### Which biaxial strain in the (0001) plane gives Li2TaNbO6 (R-3) the wanted minimum direct gap

This search looks for the biaxial strain in the (0001) plane at which the minimum direct gap of Li2TaNbO6 (R-3) comes to 4.88 eV, within 0.01 eV, using HSE06@PBE in GPAW 26.7.0. All calculations use structures relaxed beforehand with PBEsol. The available runs cover -1, 0, +1 and +2 % and no other settings.

A first run at 0 % returns 4.93 eV. This is too high, and one run does not show which way to move, so the second run goes to +2 %. It gives 4.82 eV. From a linear estimate on the last two points, the target lies at about +0.9 %. The run at the nearest setting, +1 %, gives 4.88 eV. The result matches the target of 4.88 eV within the tolerance, and the search stops after three runs.